# Target effective hole mass within a group of crystals that contain aluminium

This entry searches 10 crystals that contain aluminium for one with an effective hole mass of 0.68 mₑ, within 0.03 mₑ. Candidates are calculated one by one with PBE in VASP 6.6.1. Known minimum direct gap, taken from earlier calculations, per candidate:

<table>
<tr><th>candidate</th><th>structure</th><th>minimum direct gap (eV)</th></tr>
<tr><td>YScAl2O6</td><td>I-42m</td><td>3.01</td></tr>
<tr><td>AlGa4In3P8</td><td>Pm</td><td>1.00</td></tr>
<tr><td>MgAl2N2</td><td>R-3m</td><td>1.73</td></tr>
<tr><td>AlGa5N6</td><td>Cm</td><td>2.06</td></tr>
<tr><td>Al4As3P</td><td>R3m</td><td>1.92</td></tr>
<tr><td>ScAlN2</td><td>P4/mmm</td><td>0.73</td></tr>
<tr><td>LaScAl2O6</td><td>I-42m</td><td>3.06</td></tr>
<tr><td>YScAl2O6</td><td>P4/mmm</td><td>2.07</td></tr>
<tr><td>MgZnAl4O8</td><td>Cm</td><td>3.27</td></tr>
<tr><td>Al3Ga3AsP5</td><td>Pmm2</td><td>1.53</td></tr>
</table>

Earlier results for crystals that contain aluminium show that a larger minimum direct gap mostly goes with a larger effective hole mass. This guides the choice. Run 1 is AlGa5N6. Its effective hole mass comes out as 0.45 mₑ. This is too low. The next candidate is YScAl2O6 (P4/mmm), whose minimum direct gap is larger, at 2.07 eV. It gives 0.70 mₑ. This is the one that was looked for, with the target of 0.68 mₑ met.